**Finding the biaxial strain in the (001) plane at which SiC (zinc blende) reaches a given in-plane stress**

Calculations with PBE+D3(BJ) in GPAW are used to find a biaxial strain in the (001) plane for SiC (zinc blende). At that setting, the in-plane stress should equal -8.86 GPa within 0.90 GPa. The choice of setting is limited. A run can be made at -2, -1, +1 and +2 % only.

We begin at +2 %. The result is 8.10 GPa.

So far the result is too high. It is known that more stretching needs more tensile stress. The search therefore moves to -1 %. The value there is -4.48 GPa.

A linear estimate from the last two results points to about -2.0 %. We take the closest setting, -2 %, and obtain -9.28 GPa.

This lies within the tolerance of the target, so the search ends.